We searched for the thickness of a film with (10-10) faces that brought the surface energy of Ta2AlC (P6_3/mmc) to 3.073 J/m², to within 0.020 J/m², using r2SCAN calculations in VASP 6.6.1. Only a fixed set of settings was available for the simulations: 5.3, 8, 10.6 and 13.3 Å.

The initial run was made at 5.3 Å and gave 2.822 J/m².

An extreme setting opened the search and produced a value below the target. The next step therefore went the only way left, to 8 Å, where the result was 3.082 J/m².

With that, the target of 3.073 J/m² was met, and the search stopped.